Finding a crystal with the right minimum direct gap among crystals of four elements

Here we search 11 crystals of four elements for one with a minimum direct gap of 0.6 eV, with a tolerance of 0.1 eV. Each step is a PBE+D3 calculation in VASP 6.6.1 for a single candidate. For every candidate, the mean atomic mass is already known. The table lists it.

```
candidate	structure	mean atomic mass (u)
Na2InAgO2	I4mm	50.11
Cs2Sn2Br3Cl3	P4mm	84.93
Ga4TeSeS2	P3m1	68.70
Al4TeSe2S	P3m1	53.19
Al4TeSeS2	P3m1	47.33
Al3Ga2InN6	P31m	34.94
In4TeSeS2	P3m1	91.25
Al3SbAsP	P3m1	51.43
Mg3Cd3Se5S	P3m1	69.76
AlInCu2O4	P-3m1	41.61
In4TeSe2S	P3m1	97.11
```

When we look at earlier results for crystals of four elements, a higher mean atomic mass tends to go with a smaller minimum direct gap. That gives us a sensible way to choose.

To begin, we take Al4TeSe2S, which gives 1.3 eV. Too high. The next candidate should have a higher mean atomic mass, so we take Mg3Cd3Se5S, at 69.76 u, and get 1.2 eV. The result is above the target. Following the rule of thumb, we move to a higher mean atomic mass and choose In4TeSeS2 (91.25 u), which gives 0.3 eV. If the mean atomic mass and the result were linked by a straight line, the target would sit at about 84.09 u. We choose Cs2Sn2Br3Cl3, whose mean atomic mass of 84.93 u is closest, and get 0.5 eV. This crystal matches the target closely enough, and the search is complete.